Matching a target mean nearest-neighbour distance within a set of crystals of space group P-6m2

Among 10 crystals of space group P-6m2, one with a mean nearest-neighbour distance of 2.35 Å, within 0.03 Å, is to be found. Candidates are calculated one at a time with r2SCAN+D3(BJ) in the unnamed plane-wave code. Each candidate's mean atomic mass is known from the start. The values are as follows.

\begin{tabular}{lr}
\hline
candidate & mean atomic mass (u) \\
\hline
YAl2B3N6 & 21.6 \\
TaReW2S8 & 82.6 \\
TiSnS4 & 49.1 \\
Ga2PN & 46.1 \\
GaBSbN & 54.1 \\
LaYO3 & 55.2 \\
HfMoS4 & 67.1 \\
SnSiO4 & 35.1 \\
HfGaP2F & 65.8 \\
In2CdSnO6 & 55.7 \\
\hline
\end{tabular}

Previous results for crystals of space group P-6m2 indicate that a higher mean atomic mass mostly comes with a larger mean nearest-neighbour distance. Candidates were chosen with this in mind.

The first candidate is HfMoS4, with a mean nearest-neighbour distance of 2.48 Å.

The result is too high, so a crystal with a lower mean atomic mass is taken next: In2CdSnO6, with 55.7 u. It gives 2.07 Å.

A straight line through the last two results puts the target at a mean atomic mass of about 63.5 u. Of those left, HfGaP2F comes nearest (65.8 u) and gives 2.32 Å.

This crystal is the one sought, and the search ends.